Out of 10 crystals of space group Pmm2, one with a band gap of 2.42 eV is wanted, within 0.10 eV. The band gap of each candidate is calculated separately, with PBE in Quantum ESPRESSO 7.5. Structural relaxation was done in advance with PBEsol, and these calculations start from the relaxed structures.

For each candidate, the mean atomic mass is already known and is given in the following table.

| candidate | mean atomic mass (u) |
|---|---|
| RbYTeO | 79.5 |
| Al6Co2Ni3Cu | 43.3 |
| ZrHfTi2Ge4 | 82.0 |
| ZrTi2SnO8 | 36.1 |
| CrNiAs | 61.9 |
| Zr3TaSi3Ge | 76.4 |
| CaZr2PbO6 | 52.6 |
| RbYSO | 55.6 |
| RbYSeO | 67.3 |
| TiIr2W | 154.0 |

In earlier results for crystals of space group Pmm2, the mean atomic mass and the band gap mostly move in opposite directions, so that a higher mean atomic mass tends to mean a smaller band gap. The candidates are picked with this in mind.

1. The first candidate is RbYSO, and its band gap comes out at 1.54 eV.
2. This is too low, so the next candidate has a lower mean atomic mass: ZrTi2SnO8, whose mean atomic mass is 36.1 u. It gives 2.39 eV.

That value is close enough to 2.42 eV, so this crystal is the one sought, found after two runs.